Here we search for the biaxial strain in the (001) plane that brings the volume per atom of Zn2SiO4 (I-42d) to 11.686 Å³ within 0.010 Å³, using PBE in VASP 6.6.1. The available settings are -1.5, -0.75, 0, +0.75 and +1.5 %, and no others can be used for a run.

We begin with +0.75 %, which gives 11.873 Å³. So far the result is too high. We know that stretching a crystal usually gives it more volume, and this tells us which side to move to. The next setting is -0.75 %, and it gives 11.751 Å³.

A straight line through the last two runs reaches the target at about -1.55 %. The nearest setting available is -1.5 %, and it gives 11.687 Å³. So the answer is -1.5 %, giving 11.687 Å³. It took three runs to get there.